The aim of this search is to find the biaxial strain in the (001) plane at which the in-plane stress of PtRu (P4/mmm) reaches 3.181 GPa, within 0.700 GPa. Each run is an r2SCAN calculation in VASP 6.6.1. Runs are available only at the following settings: -1.6, -0.8, +0.8 and +1.6 %.

The starting point is -0.8 %, and the result there is -3.644 GPa. The current result is too low. Since more stretching needs more tensile stress, the next setting is chosen on the side that corrects this, which is +1.6 %. It gives 6.437 GPa. A straight line through the last two runs reaches the target at about +0.82 %. The nearest available setting is +0.8 %, which gives 3.409 GPa. This result is within the tolerance, so the search ends here.